Calculations with PBEsol in VASP were used to find the share of Si replaced by Ge at which the volume per atom of CoAgSi2 (Pmc2_1) is 14.482 Å³, within 0.070 Å³. Only 0, 25, 50, 75 and 100 % can be run, and nothing in between.

At 75 % the result is 14.814 Å³. That is too high, and one run does not show which direction helps, so I ran 25 % as well: 14.102 Å³. A straight line through the last two runs hits the target at about 52 %. The nearest available setting is 50 %, which gives 14.504 Å³. This meets the target within the tolerance. Total: three runs.